For AlB3N4 (Imm2), the pressure yielding a volume per atom of 9.836 Å³ to within 0.030 Å³ is sought. PBE+D3(BJ) calculations with VASP 6.6.1 are used for this purpose. No settings other than 0, 0.5, 1, 1.5 and 2 GPa were available for the calculations.

An initial run at 0 GPa yields 10.283 Å³. Because pressure lowers the volume per atom and the current value was too high, 0.5 GPa was chosen for the next run, giving 10.109 Å³. The target is estimated at roughly 1.28 GPa by a straight line through the last two points. The calculation is performed at the nearest available setting, 1.5 GPa, giving 9.832 Å³. This result is within the tolerance, so the search was concluded.